## Locating a target electron affinity among films with (110) faces that contain phosphorus

For a set of 13 films with (110) faces that contain phosphorus, a candidate with an electron affinity of 3.721 eV, within 0.100 eV, was sought. The calculations were performed with CP2K and PBE, one candidate at a time. The crystal structures had been relaxed beforehand with PBEsol.

Values of the band gap are available from earlier calculations for all candidates and are collected in the following table.

```
candidate      crystal structure                     film  band gap (eV)
SrCaPBr(110)              P4/mmm                    6.1 Å            1.2
BP(110)              zinc blende                   11.2 Å            0.3
AlP(110)                       –   10 Å, P at the surface            1.0
In5As3P2(110)                  –   11 Å, P at the surface            0.7
InP(110)             zinc blende                   16.6 Å            1.1
GaP(110)             zinc blende                    3.9 Å            1.9
GaAlP2(110)                I-42d                    3.9 Å            2.1
GaInP2(110)                I-42d                    4.0 Å            1.8
Al5P3N2(110)                   –   10 Å, N at the surface            0.2
In3As2P(110)                   –   13 Å, P at the surface            0.6
Mg2P2O7(110)                C2/m                   10.0 Å            4.9
AlGaInP3(110)             C222_1                   15.9 Å            0.7
Al5As2P3(110)                  –  10 Å, As at the surface            0.8
```

Candidates were selected with the help of earlier results for films with (110) faces that contain phosphorus, which show that a larger band gap mostly coincides with a smaller electron affinity.

A value of 2.444 eV was obtained for the first candidate, Mg2P2O7(110).

As the value was too low, GaAlP2(110) was taken next because of its smaller band gap of 2.1 eV. A value of 3.790 eV was obtained.

With this value, the crystal sought was found, and no further candidates were examined.